We want to find the share of Zn replaced by Mg at which the lattice parameter a of ZnO (rock salt) comes to 4.2162 Å, to within 0.0004 Å, using PBEsol+D3(BJ) calculations in SIESTA 5.4.2. Only the settings 0, 12.5, 62.5, 75 and 100 % are available for runs.

Our first calculation was done at 62.5 %. It gives 4.2103 Å. Too low, and with one run we do not know in which direction to change the setting. The second run, at 0 %, gives 4.2164 Å. That result falls inside the tolerance, and the search ends after two runs. If we interpolate between the runs, the setting for exactly 4.2162 Å comes out near 2.0 %.